The biaxial strain in the (001) plane at which the volume per atom of SiO2 (C222_1) reaches 15.66 Å³, within 0.06 Å³, was determined from PET-OMAD-S calculations performed with UPET 0.3.1. No runs are possible at settings other than -2, -1, 0, +1 and +2 %.

The search was started at +2 %, where 15.98 Å³ was found. The value obtained so far was too high. Since stretching a crystal usually gives it more volume, the search moved to 0 %, which gave 15.34 Å³. From a straight line through the two most recent points, the target is expected at about +1.0 %. The run at +1 %, the nearest available setting, yielded 15.65 Å³. This is within the tolerance, and the search was therefore ended.